This entry records a search among 8 sheets that contain selenium for one with an ionisation energy of 4.691 eV, within 0.070 eV. Candidates are calculated one after another with LAK, using VASP. The crystal structures were relaxed beforehand with rev-vdW-DF2.

For reference, the table below lists the band gap of every candidate from previous calculations.

```
candidate          form  band gap (eV)
Ge2SeS         3 layers          1.339
B2SeC          2 layers          0.868
Sn2SeS         2 layers          1.147
PdSeO3     single layer          1.512
PtSn3Se8   single layer          1.375
ZrSe2      single layer          0.911
Ge4TeSe3       2 layers          0.790
WSe2       single layer          1.816
```

In earlier results for sheets that contain selenium, those with a larger band gap have mostly had a higher ionisation energy. This trend, which holds for sheets that contain selenium, is used to guide the choice.

1. Starting with B2SeC, the result is 3.997 eV.
2. Too low, so Sn2SeS is chosen next for its larger band gap of 1.147 eV. Its result is 4.343 eV.
3. The last two results, joined by a straight line, reach the target at a band gap of approximately 1.428 eV. The next candidate is therefore PtSn3Se8 (1.375 eV), giving 6.143 eV.
4. Too high, so Ge2SeS is chosen next for its smaller band gap of 1.339 eV. Its result is 4.780 eV.

The search ended without a match. Going by the results so far and the rule that guided the search, the wanted crystal should have a band gap between 1.147 eV and 1.339 eV, but none of the untried candidates falls within that range. The closest result was that of Ge2SeS, at 4.780 eV.